# Finding the biaxial strain in the (110) plane that gives GaCuS2 (I-42d) its wanted mean nearest-neighbour distance

This search asks at which biaxial strain in the (110) plane GaCuS2 (I-42d) reaches a mean nearest-neighbour distance of 2.2496 Å, within 0.0020 Å. VASP 6.6.1 with PBEsol supplies the values. The available runs use -3.6, -2.4, -1.2 and 0 %, and nothing lies in between.

A first run at −3.6 % returns 2.2380 Å. At this point the value is too low. The next run uses −1.2 %, because stretching a crystal usually moves its atoms apart, and it gives 2.2618 Å. A linear estimate from the last two runs puts the target near −2.4 %. We run the nearest available setting, −2.4 %, and obtain 2.2491 Å. The search ends after three runs, at −2.4 %, where the value of 2.2491 Å meets the target of 2.2496 Å.